# Screening of crystals of space group Im-3m for a given shear modulus

Objective: a shear modulus of 40.1 GPa ± 4.0 GPa among 12 crystals of space group Im-3m. Method: PET-OMAD-S in UPET, one candidate per run.

Earlier calculations give the following values of mean nearest-neighbour distance for the candidates.

```
candidate  mean nearest-neighbour distance (Å)
Y4CuIr3                                   2.94
Mg4Ag3Au                                  2.83
ReW3O12                                   1.88
MgCd3Ag4                                  2.86
Al4CoRu3                                  2.55
Nb7Au                                     2.82
Y3ScAg4                                   3.06
Sr3Ca4La                                  3.82
Sc4AgRh3                                  2.79
YSc3Ag4                                   2.97
Cs4IBr3                                   3.74
Al4Ni3Rh                                  2.51
```

The choice of candidates follows a trend seen earlier for crystals of space group Im-3m. Where the mean nearest-neighbour distance is larger, the shear modulus is mostly lower.

Y3ScAg4 is calculated first and gives 27.8 GPa. The value falls short of the target. Next is MgCd3Ag4, which has a smaller mean nearest-neighbour distance (2.86 Å). Result: 19.1 GPa. The result for MgCd3Ag4 moved away from the target, against the rule of thumb. Mean nearest-neighbour distance is therefore not the only factor. The search continues. Since the result is below target, Al4CoRu3 is chosen for its smaller mean nearest-neighbour distance of 2.55 Å. It gives 108.8 GPa. By a linear estimate the target corresponds to a mean nearest-neighbour distance of about 2.79 Å. The nearest remaining candidate, Sc4AgRh3 (2.79 Å), gives 40.0 GPa. This is the crystal that was looked for, and the search ends.